At which pressure does the density of LaFeO3 (cubic perovskite) come to 7.10 g/cm³, within 0.01 g/cm³? Calculations with PBE in GPAW answer this. You may choose from 0, 2, 4 and 6 GPa, and no other settings are possible.

The search begins at 0 GPa, which gives 6.90 g/cm³. So far the result is too low, and it is known that pressure raises the density. The search therefore continues with 2 GPa and obtains 6.98 g/cm³.

Further along the same way, at 6 GPa, the result is 7.18 g/cm³. A straight line through the last two runs reaches the target at about 4.4 GPa. The nearest available setting is 4 GPa, which gives 7.10 g/cm³. This result lies within the tolerance, and the search ends here.